So, for Ru (fcc): which share of Ru replaced by Rh brings its density to 12.659 g/cm³, to within 0.002 g/cm³? We'll work it out with PBEsol, using VASP. We can only run it at 0, 25, 50, 75 and 100 %, so those are the settings to pick from.

First try: 75 %, which gives 12.651 g/cm³. The value is below the target, but one run doesn't tell us which way to move. At 25 % we get 12.600 g/cm³. Wrong direction, so we go the other way, to 100 %, and get 12.663 g/cm³. No available setting hits the target. The results for 75 % and 100 %, which are next to each other, lie on either side of 12.659 g/cm³, but both fall outside the tolerance. The closest is 100 %, with 12.663 g/cm³. Linear interpolation between them gives about 92 %.